The pressure at which AlCuTe2 (P3m1) reaches a given lattice parameter a

At which pressure does the lattice parameter a of AlCuTe2 (P3m1) reach 4.1849 Å, within 0.0060 Å? Calculations with LDA+U in Quantum ESPRESSO answer this. We are restricted to the settings 0, 2, 4 and 6 GPa, since these are the only ones for which calculations can be run.

Starting at 0 GPa, we find 4.2296 Å. It helps here to recall that pressure usually shortens the lattice parameters. The value obtained so far is too high, so the next run uses 4 GPa, on the side this indicates, and yields 4.1384 Å. Drawing a straight line through the last two results, we expect the target at about 2.0 GPa. The closest setting we can use is 2 GPa. It gives 4.1831 Å. With this result inside the tolerance, the search is complete. It took three runs.